## SiC (Pmma): setting the density by changing the pressure

The target is a density of 3.168 g/cm³ for SiC (Pmma), with a tolerance of 0.006 g/cm³. The pressure is varied, and each setting is calculated with r2SCAN in GPAW 26.7.0. Only the values 0, 2, 4 and 8 GPa can be sampled in the calculations.

A first run at 0 GPa yields 3.124 g/cm³. The last value was too low. It is known that pressure raises the density. This points to 4 GPa as the next setting. The run gave 3.187 g/cm³. A straight line through the last two runs reaches the target at about 2.8 GPa. The nearest available setting is 2 GPa, which gives 3.156 g/cm³. No setting meets the target. The settings 2 GPa and 4 GPa are neighbours, and the target of 3.168 g/cm³ lies between their results. Neither result is within the tolerance. The closest is 2 GPa, with 3.156 g/cm³. A straight line between the two results reaches the target at about 2.8 GPa.